Our aim is a mean nearest-neighbour distance of 2.82 Å for MgAg (CsCl type), within 0.01 Å. The setting to vary is the share of Mg replaced by Li, and each run is a PBE calculation in VASP. Runs can be done at 0, 33.3, 66.7 and 100 %, but not at any setting in between or beyond.

We start at 100 % and get 2.75 Å. Starting at one end of the range gave a value below what we want. From here the search can only go one way, so we try 33.3 %. The result is 2.82 Å. This lies within the tolerance, and we stop here after two runs.